**Crystals that contain mercury: a search by longitudinal speed of sound**

We search 12 crystals that contain mercury for one with a longitudinal speed of sound of 4.120 km/s, allowing 0.040 km/s either way. Each candidate is calculated on its own, with PBEsol in VASP. The table below lists the mean nearest-neighbour distance for each candidate, taken from earlier calculations.

\begin{tabular}{lrr}
\hline
candidate & structure & mean nearest-neighbour distance (Å) \\
\hline
Hg4Se3S & P-43m & 2.6003 \\
Hg4TeSe2S & P-42m & 2.6288 \\
Hg4TeSe2S & P4/mmm & 2.7258 \\
Mg2Hg2SeS3 & Fmm2 & 2.4876 \\
CdHg2S3 & I-4m2 & 2.5383 \\
HgTe & NiAs type & 3.0252 \\
Hg2Pd & P4/mmm & 2.7765 \\
Zn3Hg2SeS4 & Imm2 & 2.3875 \\
Ca2HgSb & Heusler & 3.2707 \\
LuHgSn & half-Heusler & 2.9360 \\
CdHgS2 & P3m1 & 2.5344 \\
ZnHgSe2 & P6\_3mc & 2.5030 \\
\hline
\end{tabular}

Here is a helpful pattern from earlier results: among crystals that contain mercury, the longitudinal speed of sound mostly falls as the mean nearest-neighbour distance rises. So we let the mean nearest-neighbour distance guide our choice.

Our first candidate, Hg4TeSe2S (P-42m), gives 2.925 km/s.

The value is below the target. We move to a smaller mean nearest-neighbour distance and pick Zn3Hg2SeS4, with 2.3875 Å, which gives 4.096 km/s.

That is the crystal we wanted. The search ends here.